# Tuning the minimum direct gap of InS (Pnnm) by biaxial strain in the (100) plane

The task is to find the biaxial strain in the (100) plane that brings the minimum direct gap of InS (Pnnm) to 1.28 eV within 0.01 eV. To this end, calculations were performed with LDA in FLEUR MaX-R8.1. All calculations start from structures that had previously been relaxed with PBE. Calculations can be carried out only at the following settings: 0, +1.2, +2.4 and +3.6 %.

The initial run was made at 0 % and produced 1.57 eV. The first run used the setting at one end of the range, and its value came out too high. That leaves only the settings on one side, so +2.4 % is tried next. It gives 1.37 eV. A linear estimate from the last two results places the target at about +3.5 %. The run was made at +3.6 %, the closest setting available, and yielded 1.28 eV. This value agrees with the target of 1.28 eV within the tolerance, and the search ends here.